This search concerns La2LuAlO6 (C2/m). We want its effective hole mass to come to 1.366 mₑ, within 0.005 mₑ, by choosing the strain along [001] under uniaxial stress. Each setting is calculated with PBE+D3 in CP2K. The calculations can be done only at -1.6, -0.8, 0, +0.8 and +1.6 %.

The first setting tried is 0 %. It yields 1.401 mₑ. We are above the target. With one run, the trend is unknown. The next run is at +1.6 % and gives 1.365 mₑ. The result agrees with 1.366 mₑ within the tolerance. The search ends after two runs. The runs can be interpolated. Exactly 1.366 mₑ then corresponds to about +1.556 %.